**Formation energy among crystals that contain tin**

Calculations with r2SCAN+rVV10 in VASP are made, one candidate after another, to find which of 9 crystals that contain tin reaches a formation energy of -1.11 eV/atom within 0.04 eV/atom. The table below gives, for each candidate, the volume per atom obtained in earlier calculations.

| candidate | structure | volume per atom (Å³) |
|---|---|---|
| Pd4SnTe5Se5 | P3m1 | 23.2 |
| GeSnCl2O2 | P4mm | 16.3 |
| GeSn3Pb4 | Cm | 36.3 |
| Sn2TeSe | Pmn2_1 | 29.9 |
| HgSnS2 | R3m | 25.9 |
| CdSnBr2O2 | P4mm | 19.3 |
| SnBr2 | Pnma | 30.6 |
| Ga2Sn2Te5 | P-3m1 | 29.1 |
| MoSnSe4 | P3m1 | 23.6 |

Within crystals that contain tin, earlier calculations show that a higher formation energy mostly accompanies a larger volume per atom. Candidates are chosen with this in mind. The first calculation concerns MoSnSe4, and the result is -0.36 eV/atom. A smaller volume per atom is called for, as the last value was too high. For GeSnCl2O2, with a volume per atom of 16.3 Å³, the calculation gives -1.12 eV/atom. This crystal therefore meets the requirement, and the search ends.